## Screening of crystals of space group Pnma for a target volume per atom

The question is which of 10 crystals of space group Pnma has a volume per atom of 13.6 Å³, within 0.5 Å³. The volume per atom is calculated for one candidate at a time with PBE+U in VASP.

The following table lists the candidates together with the mean atomic mass of each, already known.

| candidate | mean atomic mass (u) |
|---|---|
| EuNiSb | 110.80 |
| KMnAg2O3 | 51.11 |
| LiEuBi | 122.63 |
| SrCoGeO4 | 40.45 |
| GdLuO3 | 76.04 |
| GdCuPbSe3 | 110.82 |
| GdAuAs | 143.05 |
| EuErLuO4 | 79.74 |
| YVO3 | 37.57 |
| MnCuSbO4 | 43.46 |

Among crystals of space group Pnma, a higher mean atomic mass has mostly gone with a larger volume per atom in earlier results, and the choice is made accordingly.

For GdAuAs, the first candidate, the calculation gives 21.7 Å³. Since the value is too high, the search moves to a lower mean atomic mass and takes EuErLuO4 (79.74 u), which yields 14.3 Å³. Joining the two most recent results by a straight line indicates a mean atomic mass of about 73.75 u. Among those left, GdLuO3 (76.04 u) lies nearest and gives 13.9 Å³. Since this crystal matches the target of 13.6 Å³, the search concludes with it.